A crystal with a target band gap from a set of films that contain zirconium

Which of 8 films that contain zirconium has a band gap of 2.66 eV within 0.10 eV is determined by PBE calculations in VASP, one candidate at a time. Earlier calculations give the mean nearest-neighbour distance of each candidate, listed below.

```
candidate      crystal structure                    film  mean nearest-neighbour distance (Å)
ZrHfNbN3(010)               Imm2                   6.7 Å                                 2.18
ZrGeTe4(110)              Cmc2_1                   7.7 Å                                 2.74
ZrSiN2O(010)                  Cc                   8.6 Å                                 1.72
ZrSi2(001)                     –  9 Å, Zr at the surface                                 2.54
ZrHf5N6(100)                C2/m                   4.8 Å                                 2.17
ZrTiO4(010)             P2_12_12                   7.7 Å                                 1.93
MgZrN2(10-10)               R-3m                   3.7 Å                                 2.02
ZrPtSi2(010)              Pmn2_1                  11.6 Å                                 2.52
```

The choice is guided by earlier results for films that contain zirconium: where the mean nearest-neighbour distance is larger, the band gap is mostly smaller.

The first candidate is ZrGeTe4(110), with a band gap of 0.42 eV.

Too low, so we move to a smaller mean nearest-neighbour distance: ZrTiO4(010), with 1.93 Å, gives 2.60 eV.

This crystal satisfies the target within tolerance and is the one sought.